Suppose we want the minimum direct gap of AlAuSe2 (Pmn2_1) to be 0.486 eV, give or take 0.009 eV. What strain along [100] under uniaxial stress is needed? Calculations with PBE+D3(BJ), using VASP, will tell us. We are limited to a fixed set of settings here, namely -1.2, 0, +1.2 and +2.4 %, so no other values can be chosen.

A first run at 0 % returns 0.385 eV. The value is too low, but with only one run we do not yet know which direction to take. A second run at +2.4 % gives 0.487 eV. That is close enough to the target of 0.486 eV, and we can stop. For the record, interpolation between the runs puts exactly 0.486 eV at about +2.38 %.